For Ga4SbAs2P (Amm2), the strain along [010] under uniaxial stress is changed until the density comes to 4.822 g/cm³, within 0.004 g/cm³. Method: GFN1-xTB. Program: tblite 0.8.0. Runs are available only at -2, -1, 0, +1 and +2 %.

The search starts at 0 %. The result is 4.865 g/cm³. Current value: too high. It is known that stretching a crystal usually lowers its density. That points to +1 %, which gives 4.844 g/cm³. A straight line through the two latest runs meets the target at about +2.0 %. At +2 %, the nearest setting, the run gives 4.824 g/cm³. That is close enough to 4.822 g/cm³. Search done after three runs.